At which biaxial strain in the (001) plane does the effective electron mass of ZnTl2GeSe4 (I-42m) reach 0.396 mₑ, within 0.008 mₑ? This is determined here through GLLB-SC calculations in GPAW. All calculations start from geometries previously relaxed with PBEsol. The runs were restricted to -2, -1, 0, +1 and +2 %, and no other settings can be evaluated.

At 0 %, the initial calculation yields 0.457 mₑ. This is too high. As a single run does not show which direction to take, a second run is made at +1 %. It gives 0.427 mₑ.

From the last two runs, a linear estimate puts the target at approximately +2.0 %. The nearest setting that can be used is +2 %, which gives 0.401 mₑ. The value is sufficiently close to the target of 0.396 mₑ, and the search is complete after three runs.